Which share of Ga replaced by In gives Ga2SbP (P-4m2) a mean nearest-neighbour distance of 2.5212 Å, within 0.0060 Å? Runs with PBEsol in VASP 6.6.1 settle it. The available settings are 0, 25, 50, 75 and 100 %, and no others can be run.

At 100 % the result is 2.6423 Å. Starting at the extreme setting left a value that is too high. Every remaining setting lies on one side. The next run uses 75 % and gives 2.5340 Å. The last step went the right way but not far enough. At 25 %, further on, the result is 2.4796 Å. The target lies between the results at 25 % and 75 %. The next run, at 50 % between them, gives 2.5184 Å. The result lies within the tolerance, so no further run is needed.